### A screen of aluminium vacancies for a chosen defect formation energy

Among 10 aluminium vacancies, we look for one whose defect formation energy comes to 11.143 eV, with a tolerance of 0.400 eV. We compute the defect formation energy candidate by candidate, using PBE in Quantum ESPRESSO 7.5. Earlier calculations supply the outward shift of the neighbours for all candidates, and I list them here.

```
candidate    crystal structure                                                                             defect  mean outward shift of neighbours (Å)
TiAl                   WC type                                                       Al vacancy, cell of 35 atoms                                 0.014
ScAlGa2O6                   R3                                                       Al vacancy, cell of 39 atoms                                 0.230
Ti4AlGeC2                P-6m2             Al vacancy, −1.2% biaxial strain in the (0001) plane, cell of 31 atoms                                 0.001
Al5GaIn2N8                P3m1                                         Al vacancy (site 5 of 5), cell of 47 atoms                                 0.332
Ti2NbAl5                  Pmm2  Al vacancy (site 5 of 5), −3% biaxial strain in the (100) plane, cell of 31 atoms                                -0.020
Al3Ga2InN6                P3m1                                         Al vacancy (site 2 of 3), cell of 35 atoms                                 0.357
YScAlN3                   P3m1                                                       Al vacancy, cell of 23 atoms                                 0.144
CaAlF5                    C2/c                                                       Al vacancy, cell of 27 atoms                                 0.084
Al6NiRh2Ru3               Immm                         Al vacancy (next to 2 Ni, 2 Rh and 4 Ru), cell of 23 atoms                                -0.040
Y2ScAlN4                  P2/m                                                       Al vacancy, cell of 31 atoms                                 0.186
```

To choose the next candidate, I rely on earlier results for aluminium vacancies: those with a larger outward shift of the neighbours mostly have a higher defect formation energy.

The first candidate is the Al vacancy in Ti4AlGeC2, and its defect formation energy is 2.987 eV.

The value falls short of the target. We therefore try the Al vacancy in ScAlGa2O6, which has a larger outward shift of the neighbours of 0.230 Å, and obtain 11.217 eV.

The result falls within the tolerance, so this is the crystal the search is after.